Which of 13 crystals that contain hydrogen reaches a bulk modulus of 177.17 GPa, within 6.00 GPa? To answer this, I computed the bulk modulus of one candidate at a time with SevenNet-l3i5 in SevenNet 0.13.0.

Table 1 lists the volume per atom of each candidate, taken from earlier calculations.

| candidate | structure | volume per atom (Å³) |
|---|---|---|
| CrH2 | fluorite | 5.8 |
| Na2HIO | Pnma | 25.2 |
| CdGeH2O4 | Pm | 9.4 |
| Na4InBH8Cl2O8 | P-4m2 | 12.2 |
| HfTiH2 | Pm | 11.4 |
| ErH2 | fluorite | 11.3 |
| MgInHC | P4/mmm | 12.8 |
| NaSb3H2O9 | P-1 | 13.8 |
| ZrH2 | I4/mmm | 9.3 |
| MgScHC | P4/mmm | 11.5 |
| TiH2 | I4/mmm | 7.2 |
| SrCaH4 | Pmn2_1 | 13.4 |
| LiNbH3O | P-1 | 10.5 |

Earlier results for crystals that contain hydrogen show that those with a larger volume per atom mostly have a lower bulk modulus. I used this trend to guide the choice of candidates.

I started the search with MgInHC, whose bulk modulus came out as 69.68 GPa.

That is too low. Moving to a smaller volume per atom, I calculated CrH2, whose volume per atom is 5.8 Å³, and found 215.05 GPa.

Drawing a straight line through the two most recent points, I expect the target at a volume per atom of roughly 7.6 Å³. I therefore calculated TiH2, whose volume per atom of 7.2 Å³ is the closest left, and obtained 159.70 GPa.

The search did not yield a crystal with the target value of 177.17 GPa. From the trend in my results and the rule I followed, the volume per atom of such a crystal should lie between 5.8 Å³ and 7.2 Å³, but no candidate that I have not yet computed falls there. The closest was TiH2, with 159.70 GPa.